Question: which biaxial strain in the (0001) plane gives WS2 (P6_3/mmc) a band gap of 1.040 eV, to within 0.010 eV? Runs with Quantum ESPRESSO at the r2SCAN level settle it. All crystal structures had been relaxed with PBE+D3(BJ) before these calculations. The calculations are limited to -2.4, -1.2, 0, +1.2 and +2.4 %.

A first calculation at 0 % yields 0.978 eV. The value is too low. With only one point, the direction is unclear, so we try -1.2 %, which gives 1.007 eV. A linear estimate from the last two runs puts the target at about -2.6 %, so we run the closest setting, -2.4 %, and get 1.041 eV. That matches 1.040 eV within tolerance, so the search stops here, after three runs.